## Step by step: choosing the strain along [0001] under uniaxial stress for a wanted minimum direct gap in SiGe (P3m1)

Our goal was a minimum direct gap of 0.215 eV, within 0.009 eV, for SiGe (P3m1). The question was which strain along [0001] under uniaxial stress gave this, and we found out by calculation with PW91 in VASP. We could only run calculations at -0.75, 0, +0.75 and +1.5 %, so we limited the search to these settings.

As a starting point we chose 0 %. The result was 0.275 eV.

Too high. One run did not tell us the direction, so we made a second one at +1.5 % and got 0.391 eV.

From the last two points, a straight line gave about -0.78 % for the target. The nearest available setting was -0.75 %. It gave 0.214 eV.

That was close enough, and the search ended here.